### Control of density in SiO2 (P6_222) by biaxial strain in the (11-20) plane

For SiO2 (P6_222), the biaxial strain in the (11-20) plane is varied until the calculated density equals 2.41 g/cm³ within 0.01 g/cm³. All runs use PET-MAD-S 1.6 in UPET. Only the following settings can be evaluated: -2, -1, 0, +1 and +2 %.

An initial run is made at 0 % and gives 2.43 g/cm³.

The value so far is too high. Since stretching a crystal usually lowers its density, the next run uses +1 %, which gives 2.41 g/cm³. This is within the tolerance of the target, and the search ends.